We want to find the biaxial strain in the (110) plane at which Cs2InCuBr6 (I4/mmm) has a volume per atom of 34.91 Å³, give or take 0.05 Å³. To get there, we run PBE in GPAW 26.7.0. Keep in mind that the choices are -0.75, 0, +0.75 and +1.5 %. We can't do a run at any other setting.

First try: +1.5 %, which gives 35.62 Å³. The value so far is too high, and we know that stretching a crystal usually gives it more volume. That points us to +0.75 %, which gives 35.28 Å³. A straight line through the last two runs hits the target at about -0.07 %. The nearest setting we can use is 0 %, which gives 34.93 Å³. This is close enough to 34.91 Å³, within the tolerance, so the search is done after three runs.